## Searching crystals of space group P-3m1 that contain rhodium for a target elastic constant C13

The aim is to find, among 8 crystals of space group P-3m1 that contain rhodium, one with an elastic constant C13 of 136.5 GPa (tolerance 5.0 GPa). Candidates are calculated one by one using PET-OMat-S in UPET.

Earlier calculations give the following values of formation energy for the candidates:

```
candidate	formation energy (eV/atom)
Ti3NiRh2	-0.5977
TiNb3Al2Rh6	-0.5896
Cs4AgRhC4	0.1913
Cs4CuRhC4	0.1548
AuRhSn2	-0.3453
Cs4AuRhC4	0.1064
InFe2Rh3	-0.1457
NiRh2Ge3	-0.2069
```

Among crystals of space group P-3m1 that contain rhodium, a higher formation energy has mostly gone with a lower elastic constant C13 in earlier results. The search used this as a guide. Cs4CuRhC4 is calculated first and gives 6.0 GPa. Too low. Moving to a lower formation energy, the search takes TiNb3Al2Rh6, at -0.5896 eV/atom, which returns 130.0 GPa. The value is below the target, so Ti3NiRh2 is chosen for its lower formation energy of -0.5977 eV/atom. Its result is 139.1 GPa. The search ends with this crystal, whose result is within the tolerance.